The aim was to find the strain along [010] under uniaxial stress that brings the mean nearest-neighbour distance of Zn2AuSn2 (Ccc2) to 2.745 Å, within a tolerance of 0.001 Å, on the basis of PBE calculations carried out in VASP. Runs can be carried out only at -0.75, 0, +0.75 and +1.5 %, with no intermediate settings.

Starting at +1.5 %, we obtain 2.750 Å. It is known that stretching a crystal usually moves its atoms apart. As the value reached so far is too high, the search moves to the side this points to, where 0 % gives 2.742 Å. According to a linear estimate from the last two runs, the target is reached at about +0.56 %. At +0.75 %, the closest available setting, we find 2.746 Å. With this result inside the tolerance, the search stops, having taken three runs in total.